## Finding the strain along [100] under uniaxial stress that gives SiO2 (I4_1/amd) its desired maximum zone-centre phonon frequency without LO shift

Calculations with SevenNet-0+D3(BJ), performed in SevenNet 0.13.0, are used to locate the strain along [100] under uniaxial stress at which SiO2 (I4_1/amd) has a maximum zone-centre phonon frequency without LO shift of 980 cm⁻¹, within 4 cm⁻¹. Within this study, a crystal can be computed at -2.4, -1.6, -0.8 and 0 % only.

The search begins at 0 %, where the result is 903 cm⁻¹. Since the first run already used an extreme setting and its result came out too low, there was no choice about the direction of the next step. That step was -0.8 %, with a result of 929 cm⁻¹. On a linear estimate from the last two runs, the target lies near -2.37 %. The nearest setting on offer is -2.4 %, with a result of 981 cm⁻¹. This meets the target within the tolerance, and three runs were needed in all.